Finding the biaxial strain in the (001) plane that gives V2RuWO10 (Pmn2_1) the mean nearest-neighbour distance we want

I searched for the biaxial strain in the (001) plane at which the mean nearest-neighbour distance of V2RuWO10 (Pmn2_1) is 1.7549 Å, give or take 0.0004 Å, using r2SCAN in the unnamed plane-wave code. Only 0, +1, +2 and +3 % are available as settings for these runs.

At 0 %, the first result was 1.7520 Å. With the current value too low, and given that stretching a crystal usually moves its atoms apart, the sensible next step was +2 %. It produced 1.7578 Å.

From a linear estimate through the last two runs, the target should be at about +1.0 %. At +1 %, the nearest available setting, the result was 1.7547 Å. This lands close enough to the target of 1.7549 Å, and the search ended after three runs.